In this example we ask which of 11 films that contain tellurium has a minimum direct gap of 0.702 eV, within 0.090 eV. The minimum direct gap is calculated for one candidate at a time, using PBE in VASP.

Before we begin, it is helpful to see the mean nearest-neighbour distance of each candidate. The values in the table come from earlier calculations.

| candidate | crystal structure | film | mean nearest-neighbour distance (Å) |
|---|---|---|---|
| MgTe(10-10) | – | 12 Å, Te at the surface | 2.762 |
| Mg2CdHgTe4(010) | Cm | 9.3 Å | 2.789 |
| Mg2ZnTe2S(11-20) | P3m1 | 6.5 Å | 2.546 |
| Sb4Te3S3(010) | C2/m | 8.2 Å | 2.588 |
| HgWTeO6(100) | P-42_1m | 5.3 Å | 1.852 |
| Ge2BiSbTe5(010) | Cm | 12.3 Å | 2.830 |
| Mg4TeSe3(11-20) | R3m | 4.3 Å | 2.541 |
| InCuTe2(11-20) | P3m1 | 4.4 Å | 2.589 |
| Bi3SbTe5Se(010) | Cm | 4.3 Å | 2.799 |
| ZnCd2Te3(11-20) | P3m1 | 6.9 Å | 2.730 |
| Ge2SnTe2Se(11-20) | P3m1 | 6.3 Å | 2.677 |

To choose among the candidates, we can draw on earlier results for films that contain tellurium. In these, crystals with a larger mean nearest-neighbour distance mostly have a smaller minimum direct gap. The first candidate is InCuTe2(11-20), with a calculated minimum direct gap of 1.152 eV. Since the value is too high, the next candidate should have a larger mean nearest-neighbour distance. We take ZnCd2Te3(11-20) (2.730 Å) and find 1.529 eV. This is a step in the wrong direction, although the rule of thumb suggested otherwise. The mean nearest-neighbour distance is clearly not all that counts, as the case of ZnCd2Te3(11-20) shows. We are above the target, so we look for a larger mean nearest-neighbour distance. The choice falls on Ge2BiSbTe5(010), with 2.830 Å, which gives 0.700 eV. This crystal meets the target within the tolerance, which concludes the search.